Searching among crystals of space group Pm that contain carbon for a chosen formation energy

Here, 13 crystals of space group Pm that contain carbon are candidates for a formation energy of 0.262 eV/atom, with a tolerance of 0.050 eV/atom. Their formation energies are calculated singly with PBEsol, run in GPAW, until one fits.

The table below lists the candidates together with their volume per atom, as obtained in earlier calculations.

```
candidate       volume per atom (Å³)
Si8GeSnC10                    11.070
HfTa2WMo2C6                   10.764
Ge5Sn2C                       22.705
SiGePb4C2                     24.197
Si3Ge8Sn6C3                   21.831
Si2Pb9C5                      21.883
Si2Ge3Sn2C                    21.315
SiGe10Sn4C                    23.612
Si3Ge2CN8                     10.415
Na6Mn2AsPC2O14                12.275
SiC                           10.512
Si2Ge3Pb2C                    22.596
ScRh6Se2C2                    13.980
```

Among crystals of space group Pm that contain carbon, previous calculations indicate that a larger volume per atom usually goes with a higher formation energy. This trend informs which candidate to examine next.

Calculated first, Na6Mn2AsPC2O14 has a formation energy of −1.779 eV/atom.

The last result lies below the target, which points to a crystal with a larger volume per atom. SiGePb4C2, at 24.197 Å³, produces 1.045 eV/atom.

Linear estimation gives a volume per atom of about 20.891 Å³ for the target. Among the candidates left, Si2Ge3Sn2C lies nearest at 21.315 Å³, and its result is 0.244 eV/atom.

This crystal fulfils the requirement, and no further candidates need to be examined.